We want the biaxial strain in the (001) plane at which the density of ZnTe (zinc blende) reaches 5.43 g/cm³, within 0.01 g/cm³. PBE calculations in VASP answer this. Our data set gives results at -1.5, 0, +1.5 and +3 % only.

We begin with -1.5 %. This gives 5.51 g/cm³. Physics points the way here: stretching a crystal usually lowers its density. With the value too high, we pick +1.5 %. The result is 5.36 g/cm³. The last two runs give a linear estimate of about +0.1 %. We choose 0 %, the closest setting, and find 5.43 g/cm³. We are within the tolerance now, and the search stops after three runs.